Using MACE-MPA-0 in MACE, the density is calculated for candidates from 14 crystals that contain oxygen in turn until one lies within 0.20 g/cm³ of 4.65 g/cm³. The following table gives the known mean atomic mass of each candidate.

\begin{tabular}{lrr}
\hline
candidate & structure & mean atomic mass (u) \\
\hline
LaTi2CuO6 & P4/mmm & 39 \\
LuAlBi2O6 & P4/mmm & 72 \\
PrInPdO4 & I4mm & 61 \\
LaTaPb2O6 & C2/m & 83 \\
SiP2O7 & P2\_1/c & 20 \\
Ba2HfRuO6 & P4/mmm & 65 \\
RuPbO3 & R3m & 71 \\
Ce3TiO8 & P4/mmm & 50 \\
Sn2SeO3 & R-3m & 61 \\
RhIr3O8 & P2/m & 67 \\
ZrO2 & Pbca & 41 \\
Li2TaNbO6 & C2/m & 38 \\
VCrO3 & R32 & 30 \\
BaCaCu2O4 & Amm2 & 46 \\
\hline
\end{tabular}

In earlier results for crystals that contain oxygen, the mean atomic mass and the density mostly rise together: a higher mean atomic mass comes with a higher density. This is used to select candidates.

The first calculation, for Ce3TiO8, yields a density of 6.57 g/cm³. To bring the value down, VCrO3 is calculated next, with a lower mean atomic mass of 30 u. It yields 4.78 g/cm³. This is within the tolerance. The search ends after two runs with this crystal.